We sought the share of Ga replaced by Al at which the lattice parameter a of Ga4TeSeS2 (single layer) reaches 3.7534 Å, within 0.0002 Å, using r2SCAN calculations in VASP. Runs are available at 0, 25, 50, 75 and 100 % and at no other settings.

We began at 100 %, which yields 3.7529 Å. An undershoot at the very first run, which used the outermost setting, leaves a single direction open. Moving one step in that direction, to 75 %, gives 3.7534 Å. This lies within the tolerance, and the search ends here.